The pressure at which the density of SiO2 (rutile) attains 4.10 g/cm³, within 0.01 g/cm³, was located by means of PBE calculations in the unnamed plane-wave code. Runs are available at -2, -1, 0, 0.9, 2.1, 4.5, 9, 15 and 22.5 GPa and at no other settings.

An initial calculation at -1 GPa returned 4.12 g/cm³.

It is known that pressure raises the density. With the current value too high, the search moved to -2 GPa, where the result was 4.10 g/cm³.

The result is within the tolerance, and no further runs were needed. In total the search took two runs.